The goal is a mean nearest-neighbour distance of 2.5398 Å for TaNbP2 (Imm2), give or take 0.0004 Å. The question is what strain along [010] under uniaxial stress gets there. We use r2SCAN calculations in VASP 6.6.1 to find out. Runs were possible at a fixed set of settings only. These were 0, +1.5, +3 and +4.5 %.

At +3 %, the calculation gives 2.5368 Å.

The search tries +4.5 % next and gets 2.5396 Å. The reason for this choice is simple. The value was too low, and stretching a crystal usually moves its atoms apart.

That is within the tolerance, and the search ends.